### Finding the pressure that gives BaSnO3 (R-3) the wanted band gap

Task: find the pressure at which the band gap of BaSnO3 (R-3) reaches 3.863 eV, within 0.020 eV. Each trial is an r2SCAN calculation in VASP. For this exercise, the available settings are limited to 0, 5, 10, 15 and 20 GPa.

We start at 10 GPa and obtain 3.736 eV.

At this point the result is too low, but one run cannot show the direction. A second run at 15 GPa yields 3.793 eV.

Drawing a straight line through the last two results gives an estimate of about 21.1 GPa. We run at 20 GPa, the nearest available setting, and get 3.866 eV.

This result lies within the tolerance, and the search ends here.

The table below lists every run described above, in the order in which they were made.

| pressure (GPa) | band gap (eV) |
|---|---|
| 10 | 3.736 |
| 15 | 3.793 |
| 20 | 3.866 |